Which of 9 crystals of space group Pmm2 that contain sulfur has a Debye temperature of 257 K, within 7 K? To find out, the Debye temperature was calculated for one candidate after another with PBEsol in the unnamed code. The volume per atom of each candidate is already known from earlier calculations and is listed in the table below.

```
candidate   volume per atom (Å³)
Mg3Cd3SeS5                 19.10
CdHgSeS                    26.71
MgCdSeS                    25.28
MgZn5S6                    19.74
ZnHgSeS                    23.68
Zn3HgTe3S                  27.09
ZnCdSeS                    23.41
Hg4SeS3                    26.19
BeCdSeS                    20.36
```

Previous results indicate that, for crystals of space group Pmm2 that contain sulfur, those with a larger volume per atom tend to have a lower Debye temperature. I used this to select the candidates.

The calculation for CdHgSeS, the first candidate, gives 171 K. Since the result is too low, I moved to ZnCdSeS, whose volume per atom is smaller at 23.41 Å³, and this gives 244 K. As this is too low, a crystal with a smaller volume per atom was needed, and BeCdSeS, at 20.36 Å³, gives 303 K. The closest result obtained was 244 K, for ZnCdSeS. According to the trend in the results and the guiding rule, a volume per atom between 20.36 Å³ and 23.41 Å³ would be needed, but no candidate left to try had a value in that range, and so the search was brought to an end at this point.